This search targets a density of 6.14 g/cm³ (within 0.01 g/cm³) for Ga3InO6 (Cm) by varying the biaxial strain in the (010) plane. All runs use GFN1-xTB in tblite. Calculations were feasible at -3, -2, -1 and 0 % and at no other setting.

The initial run at 0 % gives a value of 5.88 g/cm³. At this point my result was too low. It is known that stretching a crystal usually lowers its density, so the next setting I chose was -2 %, and it yielded 6.05 g/cm³.

The last two runs, joined by a straight line, put the target at roughly -3.1 %. At -3 %, the nearest available setting, I find 6.14 g/cm³. This matches the target of 6.14 g/cm³ within the tolerance, so I stopped the search after three runs.